## Search over biaxial strain in the (001) plane for a target band gap of Ta2O5 (Pmmn)

Calculations with PBEsol in VASP 6.6.1 are used to find the biaxial strain in the (001) plane at which the band gap of Ta2O5 (Pmmn) comes to 2.17 eV, within 0.01 eV. Relaxation of the crystal structures was carried out earlier with PBE. For this question, results can be obtained at -1.5, -1, -0.5 and 0 % only.

A first run was made at -1.5 %, giving 2.42 eV. The first run was made at an end of the available range, and the value obtained was too high. Only settings on one side therefore remain, and -0.5 % is used next. A value of 2.24 eV is obtained. Drawing a straight line through the last two results gives about -0.11 % for the target. At 0 %, the nearest setting available, 2.17 eV was found. The tolerance is met, so the search is ended here.